**Which of the films that contain indium has the ionisation energy we want**

Here we have 14 films that contain indium, and we want the one whose ionisation energy is 5.14 eV, give or take 0.07 eV. The ionisation energy of each candidate gets calculated with PBE in Quantum ESPRESSO, one after the other. From earlier calculations we already know the band gap of each candidate:

| candidate | crystal structure | film | band gap (eV) |
|---|---|---|---|
| In2BiSb(11-20) | R3m | 9.5 Å | 0.4 |
| ScInN2(11-20) | – | 7 Å, Sc at the surface | 1.3 |
| In3AsP2(11-20) | P3m1 | 8.5 Å | 1.1 |
| InAs(10-10) | wurtzite | 11.3 Å | 0.5 |
| In2AsP(110) | I-42d | 4.3 Å | 1.7 |
| In5As4P(11-20) | R3m | 6.5 Å | 0.6 |
| In3AsPN(11-20) | P3m1 | 8.1 Å | 0.6 |
| In5SbAsP3(11-20) | R3m | 6.5 Å | 0.6 |
| YSc2InN4(100) | I-4m2 | 9.4 Å | 0.9 |
| AlIn4P5(11-20) | R3m | 4.1 Å | 1.9 |
| Al2InP3(100) | Cmc2_1 | 6.0 Å | 1.3 |
| YSc2In2N5(110) | I4mm | 4.7 Å | 0.2 |
| InAlN2(11-20) | P3m1 | 5.0 Å | 0.7 |
| GaInAsN(11-20) | R3m | 7.4 Å | 0.2 |

So for films that contain indium, earlier results say the band gap and the ionisation energy mostly rise together. A larger band gap tends to mean a higher ionisation energy, and we pick on that basis.

The first candidate is InAs(10-10), and it gives 4.87 eV. Below the target. Next is InAlN2(11-20), whose band gap is larger at 0.7 eV, giving 5.09 eV. So this is the crystal we were looking for.